Which of 12 crystals that contain tin has a mean nearest-neighbour distance of 2.136 Å within 0.030 Å? Candidates are calculated one at a time with WC in SIESTA. For guidance, the already known mean atomic mass of the candidates is tabulated below.

| candidate | structure | mean atomic mass (u) |
|---|---|---|
| Sn3N4 | Fd-3m | 58.9 |
| Mg2ZnSnO4 | Cmmm | 37.1 |
| Sr2SnO4 | Cmce | 51.1 |
| GeSn | P3m1 | 95.7 |
| Ba2TiSnO6 | Fm-3m | 53.7 |
| ZrTi2SnO8 | I-4 | 36.1 |
| GaCu6Sn | P-3m1 | 71.2 |
| ZnSnS2 | R-3m | 62.1 |
| Zr4Sn2CN | P-3m1 | 78.5 |
| Sn3N4 | P6_3/m | 58.9 |
| GeSn4Te3S2 | I4mm | 99.4 |
| MgSnSe2 | P4/mmm | 75.2 |

For crystals that contain tin, earlier results show that those with a higher mean atomic mass mostly have a larger mean nearest-neighbour distance. The next candidate is chosen on this basis.

The first candidate is GeSn4Te3S2, with a mean nearest-neighbour distance of 2.882 Å. The result is above the target, so the next candidate has a lower mean atomic mass: Ba2TiSnO6, at 53.7 u. It gives 2.166 Å. With 2.166 Å, Ba2TiSnO6 meets the target of 2.136 Å.